# GaCuW2O8 (P2): maximum gap near the Fermi level as controlled by share of O replaced by N

Using r2SCAN+D3(BJ) in the unnamed plane-wave code, the share of O replaced by N was adjusted from run to run to bring the maximum gap near the Fermi level of GaCuW2O8 (P2) to 0.843 eV, within 0.020 eV. The calculations use structures previously relaxed with a different method, r2SCAN. The available settings are limited to 0, 3.12, 6.25 and 12.5 %.

Run 1 is at 0 % and gives 0.691 eV. An undershoot at the very first run, which used the outermost setting, leaves a single direction open. Moving one step in that direction, to 6.25 %, gives 0.854 eV. The result falls within the tolerance, which completes the search. For exactly 0.843 eV, interpolation between runs gives a setting of about 5.83 %.